Selecting among crystals that contain arsenic by minimum direct gap

This section follows a search through 8 crystals that contain arsenic for a minimum direct gap of 0.554 eV, with a tolerance of 0.050 eV, where each candidate was calculated in turn with PBEsol in VASP. The geometries were taken from an earlier relaxation with PBE.

Each candidate's mean atomic mass, available before the search, appears in the table below.

\begin{tabular}{lr}
\hline
candidate & mean atomic mass (u) \\
\hline
K2PbAs2 (Ibam) & 87.0 \\
Ga2AsP (P3m1) & 61.3 \\
AlGa4As5 (I-4m2) & 68.0 \\
ScAlAs2 (R3m) & 55.4 \\
GaAlAs2 (R3m) & 61.6 \\
SbAsO4 (Pnna) & 43.4 \\
VBi2AsO8 (I-4) & 56.0 \\
B2SbAs (P3m1) & 54.6 \\
\hline
\end{tabular}

For crystals that contain arsenic, previous results indicate that the minimum direct gap is mostly smaller when the mean atomic mass is higher, and the search made use of this.

The search begins with SbAsO4, which gives a minimum direct gap of 1.834 eV. Since the result lies above the target, the next candidate has a higher mean atomic mass. It is AlGa4As5, at 68.0 u, and it gives 0.391 eV. The two most recent results, joined by a straight line, point to a mean atomic mass near 65.2 u, and GaAlAs2, with 61.6 u the closest of those left, gives 0.576 eV. That matches 0.554 eV within the tolerance, so this crystal is the one being looked for.